We want the biaxial strain in the (010) plane at which the volume per atom of WMo3S8 (Imm2) reaches 17.527 Å³, within 0.030 Å³. PBE+D3(BJ) calculations in VASP 6.6.1 answer this. Only a fixed set of settings is available: -1, -0.5, 0, +0.5 and +1 %.

The search starts at 0 %, with a result of 17.303 Å³. Here stretching a crystal usually gives it more volume. Our result is too low, so +1 % is the sensible next step. It yields 17.594 Å³. The target lies between the results at 0 % and +1 %. So we try +0.5 %, between the two. It gives 17.448 Å³. The target of 17.527 Å³ sits between the results of +0.5 % and +1 %, two adjacent settings. Neither is close enough. So the search stops here. The nearer one is +1 %, which gives 17.594 Å³. A straight line between them meets the target at about +0.77 %.

Each run from the steps above has one row in the table. The rows follow the order of the runs.

| strain (%) | volume per atom (Å³) |
|---|---|
| 0 | 17.303 |
| 1 | 17.594 |
| 0.5 | 17.448 |